Which of the crystals of three elements has the wanted formation energy

Question: which of 13 crystals of three elements has a formation energy of -0.4824 eV/atom, within 0.1000 eV/atom? Formation energy was calculated one candidate at a time with PBE in VASP.

The table lists the mean nearest-neighbour distance for each candidate, from previous calculations.

```
candidate        mean nearest-neighbour distance (Å)
NbNO (I4_1md)                                   1.94
Mg4PCl5 (P-62m)                                 2.51
Al5GaN6 (R32)                                   1.91
NiCu4Ag (Cm)                                    2.56
PdRuSi (P-62m)                                  2.43
Al3GaO6 (R32)                                   1.88
Zn3Cd2S5 (R3m)                                  2.41
CaLiCu4 (Cmmm)                                  2.60
Cs2NiF6 (Fm-3m)                                 2.13
Ca2ZnSn (Amm2)                                  3.04
AlIn2N3 (Cm)                                    2.02
In2Au3Sn3 (Pm)                                  2.87
TiTaO4 (Cmmm)                                   2.02
```

Earlier results for crystals of three elements show that those with a larger mean nearest-neighbour distance mostly have a higher formation energy. That guides the choice here.

First candidate: TiTaO4, with a formation energy of -2.8647 eV/atom.

Too low, so next a crystal with a larger mean nearest-neighbour distance: In2Au3Sn3 (2.87 Å), which gives -0.1021 eV/atom.

Too high, so next a crystal with a smaller mean nearest-neighbour distance: CaLiCu4 (2.60 Å), which gives -0.1176 eV/atom.

That is above target. Next is PdRuSi, with a smaller mean nearest-neighbour distance of 2.43 Å. Result: -0.3975 eV/atom.

This crystal meets the target within the tolerance. Total: four runs.